## NiSb2O6 (P-31m): adjusting pressure to reach a prescribed lattice parameter c

The question addressed is which pressure brings the lattice parameter c of NiSb2O6 (P-31m) to 4.4983 Å, within 0.0060 Å. Answers are obtained from PET-OMat-S calculations carried out in UPET 0.3.1. Calculations are available only at the following settings: 0, 1.5, 3, 4.5 and 6 GPa.

Starting at 0 GPa, one obtains 4.5347 Å.

The result up to this point is too high. Given that pressure usually shortens the lattice parameters, the setting 1.5 GPa is examined next. It gives 4.5002 Å.

The target of 4.4983 Å is thereby met within the tolerance, and the search stops here.